Crystals of two elements: selection by basal-plane thermal expansion coefficient at 300 K

Which of 10 crystals of two elements has a basal-plane thermal expansion coefficient at 300 K of 30 ×10⁻⁶/K, within 1 ×10⁻⁶/K? To answer this, the basal-plane thermal expansion coefficient at 300 K is calculated for one candidate at a time with r2SCAN in VASP. Known from earlier calculations, the bulk modulus of the candidates is as follows.

\begin{tabular}{lr}
\hline
candidate & bulk modulus (GPa) \\
\hline
TiO2 (I4\_1/amd) & 197.3 \\
TaPt (P4/mmm) & 267.6 \\
Al2Cu (I4/mcm) & 114.2 \\
HgTe (P3\_221) & 13.9 \\
HgS (P3\_221) & 17.6 \\
TaPd (P4/mmm) & 223.1 \\
HgSe (P3\_221) & 16.2 \\
InAu2 (I4/mmm) & 100.2 \\
TiN (P6\_3/mmc) & 237.8 \\
Mg2Ge (P4/nmm) & 55.7 \\
\hline
\end{tabular}

Previous results show a trend within crystals of two elements: a higher bulk modulus mostly goes with a smaller basal-plane thermal expansion coefficient at 300 K. The search uses this to choose.

The first candidate is Al2Cu, with a calculated basal-plane thermal expansion coefficient at 300 K of 11 ×10⁻⁶/K.

This is too low, so a crystal with a lower bulk modulus comes next: HgTe, whose bulk modulus is 13.9 GPa. It gives 30 ×10⁻⁶/K.

That crystal meets the target of 30 ×10⁻⁶/K, and the search stops here.